Aim: find the biaxial strain in the (100) plane at which PbClF (P4/nmm) has a static permittivity of 32.58, within 0.30. The runs use PBEsol in the unnamed plane-wave code. We can run at -3, -2, -1 and 0 % and at no other settings.

First run at 0 %: 38.88.

As the opening run used the end-most setting and the result was too high, the search can only go one way from here. -1 % gave 36.27.

The last two runs, joined by a straight line, point to roughly -2.4 %. Running at -2 %, the nearest available, gives 34.30.

A straight line through the last two runs reaches the target at about -2.9 %. The nearest setting available is -3 %, which gives 32.76.

Inside the tolerance, so no further runs are needed. Four runs in all.

All runs so far, in the order they were made:

| strain (%) | static relative permittivity |
|---|---|
| 0 | 38.88 |
| -1 | 36.27 |
| -2 | 34.30 |
| -3 | 32.76 |